### Finding the biaxial strain in the (0001) plane that sets the band gap of SnC (P6_3mc)

This search looks for the biaxial strain in the (0001) plane at which the band gap of SnC (P6_3mc) comes to 0.325 eV, within 0.030 eV. Each run uses PBE in Elk 10.4.9. Only the values 0, +1.2, +2.4 and +3.6 % can be sampled in the calculations.

We start at 0 %. The result is 0.710 eV.

Run one used the outermost setting, and the value came out too high. The remaining settings are all on one side. The search moved to +1.2 %. This run gave 0.593 eV.

The last two runs, joined by a straight line, point to about +3.9 %. At +3.6 %, the nearest available setting, the result is 0.258 eV.

The target lies between the results at +1.2 % and +3.6 %. The next run is at +2.4 %, between the two. It gives 0.424 eV.

The results for +2.4 % and +3.6 % lie on either side of the target of 0.325 eV. These settings are neighbours. Neither is within the tolerance, so no setting fits. The nearest result is 0.258 eV, from +3.6 %. Between the two, a straight line reaches the target at about +3.1 %.